Here the transverse strain of V2O3 (R-3c) should come out at -0.3 %, within 0.1 %. The unknown is the strain along [1-100] under uniaxial stress. We search for it with PBE runs in the unnamed plane-wave code. Runs are only possible at -2, -1, +1 and +2 %.

We start at +2 %. The result is -0.6 %. The result so far is too low. Physics gives a guide here: a crystal that is stretched in one direction usually shrinks across it. Following it, we choose +1 % and obtain -0.3 %. The target is met, so the search finishes.